To determine which of 10 crystals of space group I-4m2 has an effective hole mass of 0.163 mₑ (tolerance 0.010 mₑ), successive rSCAN calculations were performed in VASP, one candidate at a time.

For reference, the previously calculated minimum direct gap of each candidate is given in the table.

| candidate | minimum direct gap (eV) |
|---|---|
| ZnCd4Se5 | 1.1 |
| Al5As2P3 | 1.9 |
| AlGa2As3 | 1.3 |
| AlGa2N3 | 2.9 |
| BeCd2Te2S | 1.3 |
| HfGeO4 | 4.1 |
| Al3Sb2As | 1.3 |
| MgCd4Se5 | 1.3 |
| Cd4HgSe5 | 0.6 |
| MgCd2Te2S | 1.6 |

Earlier data for crystals of space group I-4m2 suggest that the minimum direct gap and the effective hole mass vary together: where the minimum direct gap is larger, the effective hole mass is mostly larger as well. The choice of candidates followed this pattern. For the first candidate, Al3Sb2As, the calculation gave 0.211 mₑ. The result lies above the target. The next candidate, ZnCd4Se5, has a smaller minimum direct gap (1.1 eV) and gave 0.237 mₑ. The result for ZnCd4Se5 moved away from the target, contrary to the rule of thumb, which indicates that the minimum direct gap is not the only factor. The search was nevertheless continued. With the result above the target, the search moved to Cd4HgSe5, whose minimum direct gap is smaller at 0.6 eV, and obtained 0.165 mₑ. As the value lies within the tolerance, this is the crystal sought, found after three runs.